Finding the biaxial strain in the (010) plane at which CuPd5As2P2 (Fmm2) reaches a given strain normal to the plane

In this exercise we look for the biaxial strain in the (010) plane at which CuPd5As2P2 (Fmm2) has a strain normal to the plane of 2.0 %, within 0.3 %. The calculations are done with PBEsol in VASP 6.6.1. The setting cannot be varied freely here, because results can be obtained at -2.4, -1.2, +1.2 and +2.4 % and at no other values.

A first calculation at -2.4 % yields 2.8 %. At this stage the value is too high. It is known that a crystal that is stretched in a plane usually gets thinner across it, and so the setting -1.2 % should bring the value closer to the target. The run gives 1.4 %. Both neighbouring settings, -2.4 % and -1.2 %, miss the target of 2.0 %, one from each side, and neither comes within the tolerance. We therefore take the closer, -1.2 %, with 1.4 %. A linear estimate between the two results suggests that the target would be met at about -1.7 %, a setting not among those available.